Here the question is which of 12 films with (001) faces that contain silicon gives a work function of 4.69 eV. A deviation of 0.04 eV is allowed. The work function is calculated candidate by candidate, using PBEsol in VASP 6.6.1. We start from known values. Earlier calculations give the mean nearest-neighbour distance of all candidates, listed here.

```
candidate         crystal structure                     film  mean nearest-neighbour distance (Å)
CoIrSiGe(001)                  P2_1                    9.4 Å                                 2.34
CoRuSi2(001)                   P2_1                    9.2 Å                                 2.33
ReSi(001)                     P2_13                    7.1 Å                                 2.44
MoSi2(001)                   I4/mmm                    7.8 Å                                 2.52
CoNiSiGe(001)                P2_1/m                   11.7 Å                                 2.28
HfTa2Si4Sn2(001)                  –  13 Å, Sn at the surface                                 2.60
Ta2WSi6(001)                   C222                   19.6 Å                                 2.55
ZrSi(001)                      Pnma                   10.6 Å                                 2.56
CoReSi2(001)                   P2_1                    9.3 Å                                 2.34
TiSiGe(001)                    P2/c                    8.4 Å                                 2.52
OsSi(001)                     P2_13                    9.5 Å                                 2.37
Co2SiGe(001)                   P2_1                    4.5 Å                                 2.27
```

Earlier results for films with (001) faces that contain silicon show a trend. Those with a larger mean nearest-neighbour distance mostly have a smaller work function. This guides the choice.

The first candidate is TiSiGe(001). Its work function comes out at 4.05 eV. The result is below the target. A crystal with a smaller mean nearest-neighbour distance is needed. CoRuSi2(001) has a mean nearest-neighbour distance of 2.33 Å, and it gives 4.59 eV. A linear estimate from the last two results gives a mean nearest-neighbour distance of about 2.29 Å. CoNiSiGe(001) is nearest among those left. Its mean nearest-neighbour distance is 2.28 Å, and it gives 4.48 eV. Against the rule of thumb, CoNiSiGe(001) moved the result away from the target. The mean nearest-neighbour distance is not the only factor. The search continues. Since the value is below the target, a candidate with a smaller mean nearest-neighbour distance follows: Co2SiGe(001), at 2.27 Å. Result: 4.67 eV. The value lies within the tolerance. The crystal we wanted has been found.